# Selecting a candidate by density of states near the Fermi level from crystals that contain zirconium

Question: which of 10 crystals that contain zirconium has a density of states near the Fermi level of 0.71 states/eV per atom, within 0.01 states/eV per atom? The density of states near the Fermi level is calculated for one candidate at a time with rev-vdW-DF2 in VASP 6.6.1. Structures used here had been relaxed beforehand with PBE. The mean atomic mass of every candidate is already known and is listed below.

```
candidate    structure  mean atomic mass (u)
Zr3Ta3Ga4         Amm2                109.54
Zr2Pb2I3N3        Pmm2                101.96
ZrTiNb2N4         C2/m                 47.62
Zr2NbN3           Immm                 52.90
Zr4CoHg           I422                104.07
ZrIr3       Cu3Au type                166.97
ZrSi2             Fddd                 49.13
Zr3Ta3Sn4         Amm2                129.14
Zr2Hf2NbN5         R3m                 70.24
ZrTi2Si2Ge        Cmmm                 52.63
```

Among crystals that contain zirconium, a higher mean atomic mass has mostly gone with a higher density of states near the Fermi level in earlier results, and the search uses this as a guide.

1. Zr3Ta3Sn4 was calculated first and gives 0.42 states/eV per atom.
2. The value is below target. A higher mean atomic mass should help, so ZrIr3 (mean atomic mass 166.97 u) was run next and gives 0.71 states/eV per atom.

This is the crystal the search was looking for, so it ends here.